We want to find the strain along [1-100] under uniaxial stress that brings the mean nearest-neighbour distance of Sc2O3 (R-3c) to 2.0438 Å, with a tolerance of 0.0009 Å, using PBEsol calculations in the unnamed code. The setting cannot be varied freely here, because results can be obtained at -3, -2, -1 and 0 % and at no other values.

We begin at 0 % and obtain 2.0560 Å. At this stage the value is too high. It is known that stretching a crystal usually moves its atoms apart, and so the setting −1 % should bring the value closer to the target. The run gives 2.0498 Å.

A linear estimate from the last two points puts the target at roughly −2.0 %, so the next run is at −2 %, the nearest setting we can use. It yields 2.0438 Å. The result lies within the tolerance, and the search for 2.0438 Å is complete after three runs.

To close the exercise, the table below summarizes each run in the sequence in which it was made.

```
strain (%)  mean nearest-neighbour distance (Å)
0                                        2.0560
−1                                       2.0498
−2                                       2.0438
```